Adjusting the biaxial strain in the (001) plane to obtain the required band gap in TiSnPb2O6 (Fm-3m)

The question addressed here is which biaxial strain in the (001) plane gives TiSnPb2O6 (Fm-3m) a band gap of 3.50 eV, to within 0.02 eV. Runs are carried out with HSE06 in VASP. Structural relaxation was carried out separately, with r2SCAN, before the present calculations were run. Runs may be carried out at 0, +0.75, +1.5 and +2.25 %, and at no other settings.

A first calculation at 0 % returns 3.76 eV.

The first run was made at one end of the range of settings, and its value came out too high. Only settings on one side of it therefore remain, so +0.75 % was run next, giving 3.62 eV.

On a linear estimate from the two most recent runs, the target lies near +1.39 %. A run at +1.5 %, the nearest available setting, gives 3.49 eV.

This is within tolerance of the target, so the search ends here.